Which biaxial strain in the (0001) plane gives Cd4TeS3 (P3m1) the wanted maximum zone-centre phonon frequency without LO shift

The question here is which biaxial strain in the (0001) plane brings the maximum zone-centre phonon frequency without LO shift of Cd4TeS3 (P3m1) to 305.8 cm⁻¹, within 0.8 cm⁻¹. I ran PBEsol in VASP 6.6.1 to find it. The available runs cover -3.6, -2.4, -1.2 and 0 % and nothing in between.

At 0 % the result is 289.9 cm⁻¹. My first run used a setting at one end of the available range, and the value came out too low. That left only the settings on one side. I ran −1.2 % next, and it gave 295.0 cm⁻¹.

A linear estimate gives about −3.7 %. The nearest available setting is −3.6 %, and there the value is 305.4 cm⁻¹. That is close enough, so no further runs were needed.